### Search among crystals of space group R3m for a given band gap

Which of 9 crystals of space group R3m has a band gap of 0.8 eV, within 0.1 eV? Runs with PBEsol in SIESTA test one candidate at a time. The candidates and their formation energy, as known from earlier calculations, are as follows.

| candidate | formation energy (eV/atom) |
|---|---|
| Sc2GaIn2N5 | -0.96 |
| MgAlInO4 | -2.46 |
| Al5Sb4As | -0.16 |
| Zn3CdO4 | -1.40 |
| Ga4InN5 | -0.57 |
| YCuSO | -1.99 |
| Co7W3Mo3 | -0.07 |
| NiAgAsCl | -0.15 |
| TiSiC2 | -0.09 |

The choice uses a trend seen before in crystals of space group R3m. Crystals of this kind with a higher formation energy mostly have a smaller band gap. The first candidate, NiAgAsCl, gives 0.0 eV. The result is too low. Next is a crystal with a lower formation energy: Sc2GaIn2N5, with -0.96 eV/atom. It gives 1.6 eV. A linear estimate places the target near a formation energy of -0.55 eV/atom. The next candidate is Ga4InN5 (-0.57 eV/atom), the closest of those remaining, with a result of 0.6 eV. Status after three runs: no crystal found. The wanted formation energy lies between -0.96 eV/atom and -0.57 eV/atom, according to the data and the search rule. No candidate left to try has a formation energy in this window. The closest result came from Ga4InN5 (0.6 eV).